The strain along [11-20] under uniaxial stress is sought at which CaSi2 (R-3m) has a mean nearest-neighbour distance of 2.6125 Å, to within 0.0010 Å. The mean nearest-neighbour distance is calculated with PBEsol using Quantum ESPRESSO 7.5. Runs can be performed at -2.4, -1.2, 0, +1.2 and +2.4 %, and at no other setting.

The search starts at 0 %, with a result of 2.6218 Å. It is known that stretching a crystal usually moves its atoms apart. As the value was too high, the search moved to −1.2 %, and the result was 2.6125 Å. The deviation from the target is within the tolerance. The search therefore ends.